### Finding the strain along [001] under uniaxial stress that gives YAlO3 (Imma) a target band gap

For YAlO3 (Imma), we look for the strain along [001] under uniaxial stress that gives a band gap of 6.17 eV within 0.01 eV, using HSE06@PBE calculations in GPAW 26.7.0. We take the crystal structures as relaxed with PBEsol and do not relax them again. Runs are possible only at -0.75, 0, +0.75 and +1.5 %, and the search therefore stays within this set.

At +0.75 %, the first calculation yields 6.23 eV.

The result exceeds the target. We test 0 % to learn which way the value moves and get 6.30 eV.

The last two runs define a line that meets the target at roughly +1.39 %. We take the nearest setting, +1.5 %, and get 6.17 eV.

This lies within the tolerance, and the search ends after three runs.